Using LAMMPS at the Tersoff level, I search for the biaxial strain in the (001) plane that brings the maximum zone-centre phonon frequency without LO shift of Si5C3 (P-43m) to 1771 cm⁻¹, with a tolerance of 20 cm⁻¹. The settings available to me were -3, -1.5, 0, +1.5 and +3 %, and I have no results in between.

A first calculation at 0 % results in 1686 cm⁻¹.

This is too low, and a single run does not show which direction to take, so I run a second calculation at -3 %. It gives 1858 cm⁻¹.

From a linear estimate based on the last two runs, I expect the target near -1.5 %. I run the closest available setting, -1.5 %, and obtain 1776 cm⁻¹.

The result agrees with 1771 cm⁻¹ within the tolerance, which concluded the search. In total I made three runs.

The runs are summarized below in the order in which they were made.

| strain (%) | max. phonon at Γ, no LO shift (cm⁻¹) |
|---|---|
| 0 | 1686 |
| -3 | 1858 |
| -1.5 | 1776 |